**Adjusting the share of Si replaced by Zn to reach a wanted lattice parameter b in TiTaW2Si4 (Pmm2)**

Problem: at which share of Si replaced by Zn does the lattice parameter b of TiTaW2Si4 (Pmm2) reach 8.309 Å, within 0.020 Å? We answer this with calculations using SevenNet-l3i5 in SevenNet. The allowed settings are 0, 6.25, 12.5 and 25 %, and no others.

A first calculation at 6.25 % yields 8.001 Å. The result is below the target. To learn which way the value moves, we run at 12.5 %. This gives 8.074 Å. The value moved toward the target without reaching it. So we go further, to 25 %. The result is 8.309 Å. The result agrees with the target 8.309 Å within the tolerance. We stop after three runs.